## Search over biaxial strain in the (110) plane for a target density in AlB3N4 (P-4m2)

Using UPET with PET-OMat-S, runs for AlB3N4 (P-4m2) at different values of biaxial strain in the (110) plane are made until the density comes within 0.010 g/cm³ of 3.569 g/cm³. Runs can be done at -3, -1.5, 0, +1.5 and +3 % only.

First run at 0 %: 3.423 g/cm³.
Result too low at this point. It is known that stretching a crystal usually lowers its density. Following that, -3 % was tried and gave 3.573 g/cm³.
That is within tolerance, so the search stops here.